Which share of As replaced by P gives Al2B2SbAs3 (Cm) a density of 3.72 g/cm³, allowing 0.05 g/cm³? The answer comes from calculations with PBEsol, run in VASP. Runs can only be done at 0, 16.7, 66.7, 83.3 and 100 %. Nothing in between is available.

A first run at 0 % gives a value of 4.59 g/cm³. With the first run at an extreme setting giving too high a value, there was only one way to go, and 66.7 % was run next, giving 3.91 g/cm³.

The linear estimate from the last two runs puts the target near 85 %. We run at 83.3 %, the closest setting, and obtain 3.73 g/cm³. This meets the tolerance, which ends the search after three runs.

All runs from this section appear below in the order of calculation.

| share replaced (%) | density (g/cm³) |
|---|---|
| 0 | 4.59 |
| 66.7 | 3.91 |
| 83.3 | 3.73 |